## Target band gap: candidates from crystals that contain aluminium

The question is which of 13 crystals that contain aluminium has a band gap of 1.921 eV, to within 0.200 eV. The band gap is calculated for one candidate at a time with PBE in CP2K. The geometries used here come from an earlier relaxation with PBEsol. Known values of mean atomic mass for all candidates:

```
candidate	structure	mean atomic mass (u)
Y2Al5GaN8	P4/mmm	30.9
TiAl2	I4/mmm	33.9
Al7GaN8	P4/mmm	23.2
ScZr2Hf2AlN2	P3m1	79.9
AlPO4	I-4	20.3
AlIn3C2O2	P3m1	53.4
Sc2AlInN4	C2	36.0
NbAl10Mo	R-3	38.2
YScAl2O6	P4/mmm	28.4
Al7InN8	P4/mmm	26.0
Zr3Al	Pm-3n	75.2
ScAl2GaO6	Cm	26.5
ZrHfAl6	I4mm	54.0
```

Previous results suggest that, for crystals that contain aluminium, the band gap is mostly smaller where the mean atomic mass is higher. Candidates are picked with this in mind.

Starting with ScZr2Hf2AlN2: 0.000 eV. Since that is too low, AlIn3C2O2 is run next for its lower mean atomic mass (53.4 u). It gives 0.000 eV. That is too low, so a crystal with a lower mean atomic mass is next: TiAl2, whose mean atomic mass is 33.9 u. It gives 0.000 eV. The value falls short, so we pick AlPO4, with a lower mean atomic mass of 20.3 u. Result: 5.693 eV. The last two results, joined by a straight line, point to a mean atomic mass of about 29.3 u. Running YScAl2O6 (28.4 u), the nearest remaining, gives 1.808 eV. YScAl2O6 meets the target with 1.808 eV, after five runs in all.